Setting the biaxial strain in the (010) plane to obtain a given density of states near the Fermi level for TiWO4 (Cmmm)

For TiWO4 (Cmmm), we search for the biaxial strain in the (010) plane that gives a density of states near the Fermi level of 0.598 states/eV per atom, within 0.005 states/eV per atom, using r2SCAN as implemented in VASP 6.6.1. The calculations start from structures relaxed with PBE. We compute this quantity only at -2, -1, 0, +1 and +2 %.

A first calculation at 0 % gives 0.614 states/eV per atom. This lies above the target, and one point cannot show how the value changes, so a second run follows at +2 %. It gives 0.683 states/eV per atom.

Going to the other side, to -1 %, gives 0.587 states/eV per atom, as the previous step moved the wrong way. No setting meets the tolerance. The target of 0.598 states/eV per atom lies between the results for the neighbouring settings -1 % and 0 %, but neither falls close enough. The closest is -1 %, with 0.587 states/eV per atom, and a straight line between the two results reaches the target at about -0.6 %.